Using CP2K 2026.2 at the PBE level, we search for the biaxial strain in the (10-10) plane at which the volume per atom of SiO2 (P6_222) equals 14.19 Å³ within 0.04 Å³. In the present work, only the settings -3, -1.5, 0, +1.5 and +3 % were accessible to calculation.

At 0 %, the first result is 13.98 Å³. The value obtained so far is too low. Since stretching a crystal usually gives it more volume, the next run used +1.5 %, which gave 14.18 Å³. The result agrees with the target of 14.19 Å³ within the tolerance, which concludes the search.